### Screening of crystals that contain indium for a given minimum direct gap

This search aims to identify, among 12 crystals that contain indium, one whose minimum direct gap equals 1.9 eV within 0.1 eV. The minimum direct gap of each candidate is computed individually with PBE in Quantum ESPRESSO. Prior to these calculations, the structures had been relaxed with PBEsol. For all candidates, the mean atomic mass is available beforehand, as listed below.

```
candidate  structure  mean atomic mass (u)
ScInN2          R-3m                    47
AlIn2N3       Cmc2_1                    50
Al2InN3       Cmc2_1                    35
Ga5In2P7         R3m                    57
AlGa2InO6         Cm                    38
AlIn2P3        I-4m2                    58
Al2GaInN4       Pmm2                    37
Ga2In3N5        C2/m                    55
Ga3InAs4       P-4m2                    78
In4SeS3           Pm                    79
AlInSbAs        Pmm2                    85
ScIn2B3N6       P31m                    33
```

In earlier results for crystals that contain indium, the mean atomic masses and minimum direct gaps mostly move in opposite directions: a higher mean atomic mass goes with a smaller minimum direct gap. The search draws on this. The first candidate is Ga5In2P7, with a calculated minimum direct gap of 1.0 eV. To bring the result up, a candidate with a lower mean atomic mass is needed. The next calculation is for Al2GaInN4, with a mean atomic mass of 37 u, and gives 1.8 eV. This lies within the tolerance, and the crystal is accordingly the one being looked for.